Finding the isotropic strain that gives TiO2 (anatase) a wanted minimum direct gap

For TiO2 (anatase), we look for the isotropic strain that brings the minimum direct gap to 2.52 eV, within 0.01 eV. Each setting is calculated with PBEsol, using the unnamed code. The available settings are -3, -2.4, -1.8, -1.2, -0.6 and 0 %. Runs at other values are not possible.

Starting at -0.6 %, the value comes out as 2.48 eV. Too low. One run alone does not tell which way to move, so a second run follows at 0 %, giving 2.44 eV. A straight line through the last two runs reaches the target at about -1.20 %. The nearest available setting is -1.2 %, which gives 2.52 eV. That is close enough to the target 2.52 eV, and the search ends after three runs.

Below is the full list of runs, in the same order as they were made.

| strain (%) | minimum direct gap (eV) |
|---|---|
| -0.6 | 2.48 |
| 0 | 2.44 |
| -1.2 | 2.52 |